Controlling the volume per atom of Mo6SbS8 (R-3) with the biaxial strain in the (0001) plane

We want to find the biaxial strain in the (0001) plane at which the volume per atom of Mo6SbS8 (R-3) reaches 18.481 Å³, within 0.060 Å³. To answer this, we run PBEsol calculations in the unnamed code. Only the following settings can be computed: 0, +1.5, +3 and +4.5 %.

At 0 %, the first calculation yields 17.712 Å³. We know that stretching a crystal usually gives it more volume. With the current value too low, this points to +3 % as the next setting, and the run there gives 18.520 Å³. That lies close enough to the target of 18.481 Å³, and the search is complete after two runs.